The question for SrCeO3 (P3m1) is this: at which biaxial strain in the (0001) plane does its density come to 6.027 g/cm³, within 0.010 g/cm³? Calculations with PBE in the unnamed code will tell us. We should keep in mind that runs are possible only at -4.5, -3, -1.5 and 0 %.

We begin at 0 %, where the calculation yields 5.842 g/cm³. We know that stretching a crystal usually lowers its density. With the current value too low, this points us toward -1.5 %, and the run there gives 5.929 g/cm³. The straight line through the two most recent runs crosses the target at about -3.2 %. Taking the closest available setting, -3 %, we find 6.023 g/cm³. That falls within the tolerance, so no further runs are needed, and the search is complete after three runs.